**Picking one of the crystals of three elements by its band gap**

Among 12 crystals of three elements, we want one whose band gap is 1.166 eV, within 0.090 eV. The band gap comes from HSE06@PBE calculations in GPAW, one crystal at a time. The structures used here come from an earlier relaxation with r2SCAN+rVV10, which is another method.

The table below lists the known mean atomic mass of each candidate.

| candidate | mean atomic mass (u) |
|---|---|
| MoTeSe (Cm) | 100.8 |
| Zn3GeO4 (R3m) | 41.6 |
| ZnPbSe2 (Cm) | 107.6 |
| CdPbSe2 (Cm) | 119.4 |
| Ga2SeS (P-6m2) | 62.6 |
| Pb3SeO6 (Cmcm) | 79.7 |
| Ge2SeS (Pmc2_1) | 64.1 |
| HgPbS2 (P3m1) | 118.0 |
| AlBN2 (C2/m) | 16.5 |
| W4Te7Se (Cm) | 142.3 |
| InB2N3 (Cmcm) | 29.7 |
| HgPbSe2 (Cm) | 141.4 |

We use a trend from earlier results. In crystals of three elements, a higher mean atomic mass usually comes with a smaller band gap.

We start with AlBN2. Its band gap comes out as 4.322 eV.

The value is above the target. So the next crystal should have a higher mean atomic mass. HgPbSe2 has 141.4 u, and it gives 1.050 eV.

This is too low. So we pick a crystal with a lower mean atomic mass: CdPbSe2, with 119.4 u. It gives 0.376 eV.

The rule of thumb fails for CdPbSe2. Its result moved away from the target. So the mean atomic mass alone does not decide it. We go on. To bring the value up, Pb3SeO6 is calculated next, with a lower mean atomic mass of 79.7 u. It yields 3.237 eV.

A straight line through the last two results reaches the target at a mean atomic mass of about 108.4 u. The nearest remaining candidate is ZnPbSe2, with 107.6 u. We get 0.994 eV.

From the last two points, a straight line suggests a mean atomic mass near 105.5 u. We take MoTeSe, which has 100.8 u. The result is 1.111 eV.

The search ends here, after six runs. This is the crystal we looked for.